Finding the right biaxial strain in the (001) plane for a chosen strain normal to the plane in Cu6Sn5 (C2/c)

The goal is a strain normal to the plane of −1.3 % for Cu6Sn5 (C2/c), give or take 0.3 %. The question is what biaxial strain in the (001) plane gets there. We use LDA calculations in the unnamed plane-wave code to find out. Runs were possible at a fixed set of settings only. These were -3, -1.5, +1.5 and +3 %.

A first calculation at −3 % gives 3.4 %.

The current value is too high. Here the physics helps, since a crystal that is stretched in a plane usually gets thinner across it. The next setting is therefore −1.5 %. It gives 1.5 %.

Draw a straight line through the last two points. It reaches the target near +0.7 %. At +1.5 %, the nearest option, the result is −1.3 %.

That is within the tolerance, and the search ends.

All of these runs are collected in the table below. They appear in the order they were made.

| strain (%) | normal strain (%) |
|---|---|
| −3 | 3.4 |
| −1.5 | 1.5 |
| 1.5 | −1.3 |